We run VASP with mBJ on LaYV2O8 (I-4) and change the biaxial strain in the (100) plane until the band gap lands on 3.53 eV, within 0.01 eV. The structures we start from come out of an earlier relaxation with r2SCAN, not with the method used here. Here the calculations cover -3, -2, -1 and 0 % and no other settings.

Our first try is at 0 %, and it comes out at 3.55 eV.
Starting at an end of the range, we get a value that is too high. That leaves one direction to search in. −1 % comes next and gives 3.53 eV.
We now hit 3.53 eV within the tolerance, which finishes the search after two runs.